This search looks for a density of states near the Fermi level of 0.702 states/eV per atom, within 0.020 states/eV per atom, among 10 crystals of space group P3m1 that contain sulfur. Each candidate is calculated in turn with PBEsol in CP2K. We used structures relaxed previously with rev-vdW-DF2.

The following table gives the known mean atomic mass for all candidates.

| candidate | mean atomic mass (u) |
|---|---|
| Ge3Se5S | 71.65 |
| Ti3Se5S | 63.39 |
| Re2Te2SeS | 123.11 |
| TaReSe2S2 | 98.20 |
| ZrTiVS6 | 42.49 |
| NbReSe2S2 | 83.53 |
| TiReSe2S2 | 76.02 |
| ZrNbVS6 | 47.49 |
| MoSnTe2S2 | 89.00 |
| WSnTe2S2 | 103.64 |

Earlier results for crystals of space group P3m1 that contain sulfur show that a higher mean atomic mass mostly goes with a higher density of states near the Fermi level. This trend guides the choice of candidates.

Ge3Se5S is calculated first. The result is 0.252 states/eV per atom.

This falls short of the target. The next candidate has a higher mean atomic mass. We choose Re2Te2SeS, with 123.11 u, which yields 0.931 states/eV per atom.

The last two results define a straight line. It meets the target at a mean atomic mass of roughly 105.75 u. We take WSnTe2S2 (103.64 u), the nearest candidate left, and obtain 0.555 states/eV per atom.

The search ends without a match. The results so far and the search rule place the wanted crystal at a mean atomic mass between 103.64 u and 123.11 u. No untried candidate has a mean atomic mass in that range. The closest result was that of WSnTe2S2, at 0.555 states/eV per atom.